The task is to find the biaxial strain in the (001) plane giving CoNi2RuSi8 (P2/m) a mean nearest-neighbour distance of 2.275 Å, to within 0.001 Å. Runs are done with LDA in the unnamed plane-wave code. Calculations can be run at -3, -2, -1 and 0 % and at no other settings.

Run 1 at 0 % gives 2.300 Å. It is known that stretching a crystal usually moves its atoms apart. With the value too high, the next setting is -1 %, and it gives 2.292 Å. A linear estimate from the last two runs puts the target near -3.1 %. We run at -3 %, the closest available setting, and get 2.275 Å. The result meets the target of 2.275 Å within tolerance, and the search is complete.